At which biaxial strain in the (0001) plane does the in-plane stress of B2AsP (P3m1) come to 8.52 GPa, within 0.90 GPa? The search answers this with PET-OMat-S calculations in UPET. Calculations are available only at -2.4, -1.2, +1.2 and +2.4 %.

The starting point is +1.2 %. There the value is 4.41 GPa.

A result that is too low calls for a change of setting. The change is chosen because more stretching needs more tensile stress. +2.4 % is taken next. It yields 8.51 GPa.

This value is close enough to the target. The search is complete.